To identify which of 15 crystals that contain indium reaches a maximum atomic spin moment of 3.83 μB, within 0.20 μB, the candidates are calculated in turn with PBE+U in VASP.

The table below lists the volume per atom of the candidates as known from earlier calculations.

| candidate | structure | volume per atom (Å³) |
|---|---|---|
| CrInAg2F7 | Imma | 15.65 |
| EuInBiSb | P6/mmm | 32.64 |
| ScV2InO8 | P-3m1 | 14.30 |
| V2InAgO6 | Cmcm | 11.24 |
| Zn3InFeO6 | Cm | 12.41 |
| Li2InCoF7 | Ima2 | 13.53 |
| KCr2InF10 | Pmma | 13.66 |
| EuMgIn3Pd | P2_1/m | 24.76 |
| GaInCo4O7 | P6_3/mmc | 12.22 |
| EuIn2Co4Ni5 | P4/mbm | 14.01 |
| GdMn4Al4In4 | I4/mmm | 17.75 |
| BaInFeF7 | C2/c | 15.03 |
| SrMn4InO7 | Cmc2_1 | 14.54 |
| VInNi2O6 | R3 | 10.87 |
| GdIn7Ni2 | I4/mmm | 22.18 |

Among crystals that contain indium, a larger maximum atomic spin moment is mostly seen where the volume per atom is larger, according to earlier results. This guides the selection.

KCr2InF10 is calculated first and yields 2.88 μB. The value lies below the target. The next candidate, CrInAg2F7, has a larger volume per atom (15.65 Å³) and yields 3.66 μB. The target is met by this crystal, so no further candidates are examined.